Search among crystals that contain hafnium for a target density

Which of 12 crystals that contain hafnium has a density of 7.260 g/cm³, within 0.100 g/cm³? I calculated the density with PET-OMAD-S+D3(BJ) in UPET, one candidate at a time.

The mean atomic mass of each candidate is already known and is listed below.

\begin{tabular}{lr}
\hline
candidate & mean atomic mass (u) \\
\hline
HfTi3O8 (Pmmm) & 37.5 \\
Hf3Si3N8 (P-6) & 52.3 \\
HfC (zinc blende) & 95.3 \\
SrHfO3 (cubic perovskite) & 62.8 \\
Ba2HfO4 (I4/mmm) & 73.9 \\
HfSn3O8 (Cmmm) & 55.2 \\
ZrHf3O8 (C2/m) & 62.9 \\
Hf3Ge3N8 (R-3m) & 61.8 \\
HfWO5 (I4mm) & 63.2 \\
HfO2 (I4\_1/amd) & 70.2 \\
Zr2HfGeO8 (P-4m2) & 46.8 \\
Hf2GeN4 (P2\_1/m) & 69.4 \\
\hline
\end{tabular}

I relied on a trend seen in earlier results for crystals that contain hafnium: where the mean atomic mass is higher, the density is mostly higher as well. My first calculation was for Hf3Ge3N8. The result is 9.000 g/cm³. The result lies above the target, so the next candidate was HfTi3O8, with a lower mean atomic mass of 37.5 u. Its result is 5.822 g/cm³. The linear estimate from the last two results is a mean atomic mass of about 48.5 u. Among the remaining crystals, Zr2HfGeO8 with 46.8 u is nearest, and its result is 7.327 g/cm³. This crystal is the one I was looking for.